### Finding a crystal with a given maximum zone-centre phonon frequency without LO shift among crystals that contain lithium

Using PET-MAD-S 1.6 in UPET, we calculate the maximum zone-centre phonon frequency without LO shift of 11 crystals that contain lithium one at a time until we find one that reaches 649.3 cm⁻¹ within 10.0 cm⁻¹. From earlier calculations we already know the volume per atom of each candidate, as listed in the following table.

| candidate | structure | volume per atom (Å³) |
|---|---|---|
| LiAl2Cu | P-3m1 | 18.8 |
| LiPbAs | P4_2/mmc | 28.1 |
| Ca4Li2CdHg | R-3m | 28.0 |
| LiCdCu2 | P6_3/mmc | 14.8 |
| LiMgBi | half-Heusler | 22.6 |
| SrLiAlF6 | P312 | 12.7 |
| LiZnPSe4 | I-4 | 25.0 |
| Li2AlTl | Heusler | 17.7 |
| CaLiAlF6 | P312 | 11.6 |
| NaLiTa2O4 | P-3m1 | 10.2 |
| LiTaAlP3 | Ama2 | 20.0 |

Our choice is guided by earlier results for crystals that contain lithium, in which a larger volume per atom mostly went along with a lower maximum zone-centre phonon frequency without LO shift. We start with LiZnPSe4, whose maximum zone-centre phonon frequency without LO shift comes out as 424.4 cm⁻¹. Since the value is too low, the search turns to a smaller volume per atom, choosing SrLiAlF6 (12.7 Å³). It gives 584.0 cm⁻¹. As the last result is too low, we pick NaLiTa2O4, whose volume per atom of 10.2 Å³ is smaller, and find 645.5 cm⁻¹. That falls within the tolerance, so the search ends here with this crystal after three runs.